Which of 9 crystals that contain cadmium has a Young's modulus of 126 GPa, within 3 GPa? We calculate the Young's modulus candidate by candidate with MACE-MPA-0 in MACE.

For each candidate, the mean nearest-neighbour distance is known from earlier calculations. The table lists these values.

```
candidate,structure,mean nearest-neighbour distance (Å)
CdCu2SiSeS3,Cm,2.28
ScInCdO4,Imma,2.17
ZrCdO3,cubic perovskite,2.25
MgGa4CdO8,F-43m,2.03
Cd2SiSnO6,Fm-3m,1.99
CdCu2SiTe3Se,Cm,2.51
Zn3Cd2Se2S3,R3m,2.45
Zn5CdTeS5,P3m1,2.41
ZnCd2HgSe4,Pm,2.60
```

Among crystals that contain cadmium, a larger mean nearest-neighbour distance has mostly gone together with a lower Young's modulus in earlier results, and the search makes use of this.

We start with CdCu2SiTe3Se. The calculation gives 50 GPa. The result lies below the target. We move to a smaller mean nearest-neighbour distance and choose ScInCdO4 (2.17 Å), which yields 125 GPa. This crystal matches the target of 126 GPa, and the search stops after two runs.